### A crystal with the wanted surface energy among films that contain tin

Among 16 films that contain tin, I'm looking for one whose surface energy comes to 1.72 J/m², within 0.06 J/m². Method: PET-OMat-S in UPET 0.3.1, one candidate per run.

Here is the mean nearest-neighbour distance for each candidate, taken from earlier calculations.

| candidate | crystal structure | film | mean nearest-neighbour distance (Å) |
|---|---|---|---|
| Si2SnO6(001) | C2/c | 7.7 Å | 1.680 |
| CdSn2Te3(10-10) | P-3m1 | 15.5 Å | 2.992 |
| Ni2CuSn(100) | Ama2 | 8.5 Å | 2.554 |
| Cu3AuSn4(010) | C2/m | 10.7 Å | 2.628 |
| Si4Ge2SnC3(100) | I-4m2 | 3.5 Å | 1.967 |
| Mg2Sn(111) | antifluorite | 11.8 Å | 2.894 |
| AuPdSn8(100) | C222 | 13.2 Å | 2.782 |
| AuPd2Sn2(11-20) | P3m1 | 4.4 Å | 2.753 |
| CrSnO4(100) | Cmmm | 13.0 Å | 1.941 |
| PdSn(010) | Pnma | 7.9 Å | 2.680 |
| ZrHfNi2Sn2(11-20) | R3m | 6.4 Å | 2.580 |
| ZnSnN2(11-20) | R3m | 5.1 Å | 1.984 |
| Ti2HgSn(110) | Pmmm | 4.8 Å | 2.758 |
| FeSn2(101) | I4/mcm | 4.1 Å | 2.574 |
| SnAs(110) | rock salt | 4.0 Å | 2.738 |
| VCo2Sn(110) | Heusler | 6.3 Å | 2.494 |

Past results on films that contain tin point one way. A larger mean nearest-neighbour distance usually comes with a lower surface energy, and that helps decide what to try.

Starting with Mg2Sn(111), the calculated surface energy is 0.43 J/m². The result is below the target, so the next candidate should have a smaller mean nearest-neighbour distance. CrSnO4(100) has 1.941 Å and comes out at 0.96 J/m². Too low. Going to a smaller mean nearest-neighbour distance, I picked Si2SnO6(001) (1.680 Å), which gives 1.70 J/m². This crystal fits the target of 1.72 J/m². The search ends here.